## A survey of crystals of space group C2/m in pursuit of a target mean nearest-neighbour distance

Calculations with SevenNet-0 in SevenNet are used to identify which of 9 crystals of space group C2/m reaches a mean nearest-neighbour distance of 2.3404 Å, within 0.0100 Å. The candidates are treated one at a time. As a guide, the following table gives the mean atomic mass of each crystal, already known.

\begin{tabular}{lr}
\hline
candidate & mean atomic mass (u) \\
\hline
AgPS3 & 47 \\
Y2Ge2O7 & 40 \\
YSc6InN8 & 37 \\
GaInN2 & 53 \\
Ba2SrCaCu4Bi4 & 124 \\
Co2CuRu & 71 \\
Ba2LaVO6 & 56 \\
GaWS4 & 64 \\
NiCu5 & 63 \\
\hline
\end{tabular}

For crystals of space group C2/m, earlier work suggests a general tendency: where the mean atomic mass is higher, the mean nearest-neighbour distance is mostly larger as well. The search makes use of this.

1. The first candidate is Y2Ge2O7, whose mean nearest-neighbour distance comes out as 1.8580 Å.
2. Too low, then. Moving to a higher mean atomic mass leads to GaWS4 (64 u), for which the calculation returns 2.3441 Å.

GaWS4, with 2.3441 Å, is the crystal sought, found after two runs.